# Exercise: tuning the lattice parameter c of Cs4Au6S5 (P31m) through the pressure

Exercise: find the pressure for which the lattice parameter c of Cs4Au6S5 (P31m) equals 5.37 Å to within 0.02 Å. We use PET-MAD-S 1.6, as implemented in UPET. The calculations are limited to the settings 0, 0.5, 1 and 2 GPa.

Step 1: run at 1 GPa. The value is 5.20 Å. Physics helps here: pressure usually shortens the lattice parameters. The current value is too low. So we move to 0.5 GPa. Its result is 5.27 Å. We draw a straight line through the last two results. It meets the target near -0.21 GPa. We run at 0 GPa, the closest setting, and get 5.37 Å. The tolerance is met. The search took three runs.

The table below lists all runs described above. They appear in the order in which they were made.

| pressure (GPa) | c (Å) |
|---|---|
| 1 | 5.20 |
| 0.5 | 5.27 |
| 0 | 5.37 |